### Tuning the lattice parameter a of TlCu2Te2 (I4/mmm) by pressure

For TlCu2Te2 (I4/mmm), we look for the pressure that gives a lattice parameter a of 3.96 Å within 0.01 Å. The lattice parameter a is calculated with PBE, using GPAW. For this question, the set of allowed settings is fixed: 0, 1, 2 and 3 GPa.

At 0 GPa, the first run gives 4.03 Å. The next run uses 2 GPa and gives 3.96 Å. This choice follows from two facts: the value so far is too high, and pressure usually shortens the lattice parameters. No further runs are needed, because this value is within the tolerance. In total, the search took two runs.